Which of the crystals of four elements has the wanted minimum optical phonon frequency

Which of 11 crystals of four elements has a minimum optical phonon frequency of 90.92 cm⁻¹, within 5.00 cm⁻¹? I calculated the minimum optical phonon frequency for one candidate at a time, using PET-OMat-S in UPET.

Earlier calculations already give the bulk modulus of every candidate. They are listed below.

```
candidate   structure  bulk modulus (GPa)
TiAlCN         P4/mmm               243.9
Nb2VCN2          Amm2               304.3
Ti2V2Si3Ge         Pm               149.0
Ti2CoCuSn2       P3m1               104.6
SrGaCuP2        I-4m2                61.0
BaPd2AsP         P4mm                58.8
Sc5AlInN7          Cm               190.3
ZrHfInC         P-6m2               116.5
HfNb2WN2         P4mm               226.2
Li4InAgSn2       R-3m                37.2
Li4SiGeSe6         Cm                28.7
```

Earlier results for crystals of four elements point to a rule that holds for most of them: a higher bulk modulus goes with a higher minimum optical phonon frequency. The candidates were picked on that basis.

1. Sc5AlInN7 comes first. The calculation gives 126.95 cm⁻¹.
2. Above the target. Ti2V2Si3Ge has a lower bulk modulus, 149.0 GPa, and gives 139.96 cm⁻¹.
3. Contrary to expectation from bulk modulus, the result for Ti2V2Si3Ge lies further from the target. The search continues with another candidate. Since the value is too high, the next choice is SrGaCuP2, whose bulk modulus is lower at 61.0 GPa. The result is 74.79 cm⁻¹.
4. The last two results give a linear estimate of about 82.8 GPa for the bulk modulus. Among the remaining candidates, Ti2CoCuSn2 is nearest at 104.6 GPa. It gives 93.70 cm⁻¹.

This is the crystal I was looking for, so the search ends here.